## A survey of crystals of space group I-4m2 for a chosen formation energy

Calculations with MACE 0.3.16 at the MACE-MPA-0 level are applied to 10 crystals of space group I-4m2, one at a time, to find a crystal whose formation energy is -1.043 eV/atom within 0.040 eV/atom.

For each of the candidates, the volume per atom has already been calculated in earlier work, and these values are collected in the table below.

```
candidate  volume per atom (Å³)
Zn4HgS5                   21.45
SnSb2Te4                  34.01
SiGeO4                     9.81
Si4SnC5                   11.56
AlGa2Bi3                  32.73
MnNi2Pd                   12.78
CO2                        8.29
MgHg4S5                   26.33
GaInAsP                   25.18
Ga3BiAs2                  26.62
```

Since earlier results for crystals of space group I-4m2 show that those with a larger volume per atom mostly have a higher formation energy, the volume per atom of each candidate offered a guide to where its formation energy would lie.

The search starts with MnNi2Pd, for which the calculation gives -0.085 eV/atom. The value lies above the target, which points to a candidate whose volume per atom is smaller. For CO2, with 8.29 Å³, the result is -1.059 eV/atom. This crystal is therefore the one that was sought, and the search ended there.